On the density of crystals of space group R-3m and the choice of a crystal with a set value

The question is which of 11 crystals of space group R-3m has a density of 11.09 g/cm³, within 0.40 g/cm³. The density is calculated with PBE in VASP, one candidate at a time. The following table lists the candidates with their previously known mean atomic masses.

| candidate | mean atomic mass (u) |
|---|---|
| InBiO2 | 88.95 |
| TaN | 97.48 |
| Mg2Te3O | 74.57 |
| Ga3As | 71.02 |
| TaH3Br2 | 57.30 |
| Ge2Se3 | 76.43 |
| HfSbH5 | 43.61 |
| PtRh2 | 133.63 |
| Mg2B3 | 16.21 |
| Zr3S2 | 67.56 |
| AgPd | 107.15 |

The choice was guided by earlier results for crystals of space group R-3m, in which a higher mean atomic mass usually accompanied a higher density.

The initial candidate, Ge2Se3, has a calculated density of 5.29 g/cm³.

Too low a value calls for a higher mean atomic mass, so PtRh2, with 133.63 u, follows and gives 15.16 g/cm³.

Drawing a straight line through the last two points suggests a mean atomic mass of roughly 110.04 u, and AgPd, at 107.15 u, is the closest candidate left. Its value is 10.87 g/cm³.

Its result meets the target of 11.09 g/cm³ within the tolerance, which identifies it as the crystal sought.